# Which of the crystals of space group P3m1 has the wanted density of states near the Fermi level

There are 9 crystals of space group P3m1 to choose from. We want one whose density of states near the Fermi level is 0.08 states/eV per atom, within 0.01 states/eV per atom, and we calculate one candidate at a time with rSCAN in GPAW. The atomic positions and cell shapes had already been relaxed with r2SCAN. The present calculations start from those structures. The table below gives the mean atomic mass of each candidate, which is known in advance.

| candidate | mean atomic mass (u) |
|---|---|
| InAu2Pd | 153.79 |
| Zn3TeSeS | 72.46 |
| SnC5 | 29.79 |
| Si3Ge3SnC | 54.11 |
| PbC5 | 44.54 |
| GaInAsN | 68.37 |
| Si3Ge3PbC | 65.17 |
| Ge2C | 52.42 |
| Hf2WSiC4 | 77.12 |

We can make use of earlier results for crystals of space group P3m1. In those, the mean atomic mass and the density of states near the Fermi level mostly rise together, so a higher mean atomic mass points to a higher density of states near the Fermi level. First in line is Si3Ge3SnC. The calculated density of states near the Fermi level is 0.04 states/eV per atom. Too low. To bring the value up, we move to a higher mean atomic mass. The next candidate is Si3Ge3PbC with 65.17 u, and it gives 0.07 states/eV per atom. The result lies within the tolerance, so we have found the crystal we wanted after two runs.